The question is at which number of layers the electron affinity of MoSe2 (P6_3/mmc) reaches 4.053 eV, within 0.008 eV. Calculations with PBE+D2 in Quantum ESPRESSO 7.5 are used to answer it. The crystal structures were relaxed beforehand with rVV10. No settings other than 1, 2, 3 and 4 layers could be computed in this series.

Starting at 1 layer, the calculation yielded 3.927 eV. Since the first run already sat at the end of the range and fell short of the target, the only settings left to test are on the opposite side. Setting 2 layers was taken next and gave 3.980 eV. The change was in the right direction but insufficient, so the setting was moved further, to 3 layers. It gave 4.053 eV. The result agrees with the target of 4.053 eV within the tolerance, so no further runs are needed. The search took three runs.